The question is which of 12 crystals that contain palladium has a Debye temperature of 447.5 K, within 10.0 K. I calculated the Debye temperature for one candidate at a time, with PET-OMAD-S in UPET. This table lists the known mean atomic mass of every candidate.

| candidate | mean atomic mass (u) |
|---|---|
| ZrTiPd2Si4 (Pm) | 58 |
| PdPtSbAs (P3m1) | 125 |
| PdSi4 (Ccce) | 44 |
| InCuPd2 (P-6m2) | 98 |
| InAu2Pd (P3m1) | 154 |
| Pd3Si2 (P-3m1) | 75 |
| CsRb3Pd2C4 (Cm) | 65 |
| ScGaPd2 (Heusler) | 82 |
| Cu2AgPd (P4/mmm) | 85 |
| LaPd2Pb (P4/mmm) | 140 |
| Be2Pd3 (I4/mmm) | 67 |
| Pd6SiGe2 (P-6) | 90 |

Among crystals that contain palladium, a higher mean atomic mass mostly goes with a lower Debye temperature. That is what earlier results show. It guided my choice here.

Be2Pd3 came first. Its Debye temperature is 416.7 K. This falls short. ZrTiPd2Si4 has a lower mean atomic mass, 58 u, so I tried it next. It gives 329.2 K. The rule of thumb doesn't hold for ZrTiPd2Si4. Its result moved away from the target, so mean atomic mass is not the whole story. Since the result falls short of the target, the next candidate is chosen with a lower mean atomic mass. This is PdSi4, with a mean atomic mass of 44 u, and its calculation yields 444.1 K. This is the one. The search among the crystals stops here.